Finding the pressure that gives MgGeO3 (R-3) a chosen Grüneisen parameter

At what pressure does the Grüneisen parameter of MgGeO3 (R-3) reach 1.205, within 0.007? We answer this with calculations using PBEsol in VASP. Only the following settings are available for runs: 0, 4, 8 and 12 GPa.

Starting at 0 GPa, we find 1.300. The result at the extreme setting exceeds the target, which leaves settings on a single side. Of these, 8 GPa is the next to run, and it returns 1.204.

Since this is within the tolerance, the search is finished after two runs. If we interpolate between the runs, we find that 1.205 itself would be reached near 7.92 GPa.